The aim here is to find the biaxial strain in the (001) plane at which ZnGa2Se4 (I-4) attains a band gap of 2.384 eV, to within 0.006 eV. The answer comes from calculations with GLLB-SC, run in GPAW. The geometries were not optimised in these calculations but taken from an earlier relaxation with PBE. Calculations are available only at the following settings: 0, +1, +2 and +3 %.

At 0 %, the starting point, the calculation returns 2.402 eV. With the extreme setting of the first run giving too high a result, every remaining candidate lay on a single side of it. Of these, +2 % was tried next, and the calculation returned 2.304 eV. The results at 0 % and +2 % bracket the target. A run at +1 %, which lies between them, yields 2.387 eV. The value is acceptably close to 2.384 eV, and no further runs are required.